Goal: a density of 10.95 g/cm³ (within 0.01 g/cm³) for CoRh (R-3m), reached by changing the strain along [1-100] under uniaxial stress. Calculations were done with PBEsol in VASP. Runs were only possible at -1, 0, +1 and +2 %.

The first run, at -1 %, gave 11.05 g/cm³. Because stretching a crystal usually lowers its density and the last result was too high, the next setting followed directly: +1 %. Its run gave 10.95 g/cm³. This was within the tolerance, so the search ended after two runs.